A surface energy of 1.69 J/m², within 0.05 J/m², is sought among 9 films with (010) faces that contain carbon. Candidates are calculated one after another with SevenNet-0 in SevenNet.

The table lists the candidates with their mean nearest-neighbour distance. The values come from earlier calculations.

| candidate | crystal structure | film | mean nearest-neighbour distance (Å) |
|---|---|---|---|
| SrCO3(010) | Pnma | 10.3 Å | 1.5325 |
| SiGeC(010) | C2/m | 5.1 Å | 1.7755 |
| Nb2CrCN2(010) | Imm2 | 8.6 Å | 2.0200 |
| Ti2CN(010) | Pmmn | 8.5 Å | 2.0723 |
| Ti2Nb3CN4(010) | Immm | 4.3 Å | 2.0562 |
| MgCd2C3N6(010) | C2/m | 5.2 Å | 1.4740 |
| ZrTa2C3(010) | Immm | 6.8 Å | 2.2199 |
| Ta2VC3(010) | C2/c | 4.6 Å | 2.1129 |
| Zr3CN2(010) | Immm | 9.3 Å | 2.2433 |

Earlier results for films with (010) faces that contain carbon suggest a rule. A larger mean nearest-neighbour distance mostly comes with a higher surface energy. Candidates were chosen with this in mind.

The first candidate is SrCO3(010). Its surface energy is 0.80 J/m². The result is too low. The next crystal, SiGeC(010), has a larger mean nearest-neighbour distance of 1.7755 Å. It yields 0.55 J/m². SiGeC(010) does not follow the rule of thumb. Its result lies further from the target. Other factors besides the mean nearest-neighbour distance play a part. The search continues. Since the value is too low, the search moves to a larger mean nearest-neighbour distance. The next candidate is ZrTa2C3(010), with 2.2199 Å. It gives 1.69 J/m². This crystal is therefore the one sought.